Crystals that contain lithium screened for a target longitudinal speed of sound

One candidate at a time, r2SCAN calculations in the unnamed plane-wave code are used to find which of 9 crystals that contain lithium reaches a longitudinal speed of sound of 4.391 km/s, to within 0.100 km/s. Already available for all candidates is the mean atomic mass:

```
candidate              mean atomic mass (u)
Li2HgSiTe4 (I-42m)                     94.1
Li2TiAl (Heusler)                      22.2
LiAlSi (P4/nmm)                        20.7
LiIn2Rh (Heusler)                      84.9
LiCo2Sn (Heusler)                      60.9
LiAgO (I4/mmm)                         43.6
Li4MgHg3 (Im-3m)                       81.7
LiRePb2O6 (Fm-3m)                      70.4
Na2LiLu3Rh3Sb3 (Imm2)                 104.3
```

For crystals that contain lithium, a higher mean atomic mass has mostly been found together with a lower longitudinal speed of sound in earlier results. The next candidate was selected on this basis.

The search begins with LiCo2Sn, which gives 5.550 km/s.

This is too high, so a crystal with a higher mean atomic mass is taken next: LiIn2Rh, with 84.9 u. It gives 4.354 km/s.

With this result the search ends, since this crystal is the one being looked for.